### Finding a target formation energy among crystals of space group C2

Among 13 crystals of space group C2, we look for a formation energy of −1.7911 eV/atom, to within 0.0800 eV/atom, running r2SCAN in VASP for one candidate after another.

Each candidate's mean nearest-neighbour distance, known from earlier calculations, is shown in the table.

```
candidate,mean nearest-neighbour distance (Å)
SiGeSe2S2,2.20
Ge2SnO6,1.77
LaTa2AlSe8,2.51
LaYSi2O7,1.75
Ga2Au2TeS3,2.36
Al3Mo3SiGe2,2.59
V2Pb3O8,1.88
Si3Ge5Pb2,2.47
Al2Ag2SO3,1.99
BaCa3Pd2O6,2.13
In5As3N2,2.32
In7As2P5,2.57
ZnGe2SnO7,1.80
```

For crystals of space group C2, a larger mean nearest-neighbour distance has mostly gone with a higher formation energy in earlier results. The choice is guided by that.

1. For In7As2P5, the first candidate, the formation energy is −0.3749 eV/atom.
2. That is too high, so a crystal with a smaller mean nearest-neighbour distance is next: SiGeSe2S2, whose mean nearest-neighbour distance is 2.20 Å. It gives −0.4930 eV/atom.
3. Since the result exceeds the target, ZnGe2SnO7 follows, with a smaller mean nearest-neighbour distance of 1.80 Å, and yields −1.7905 eV/atom.

With a result matching −1.7911 eV/atom, this crystal is the one looked for. It took three runs.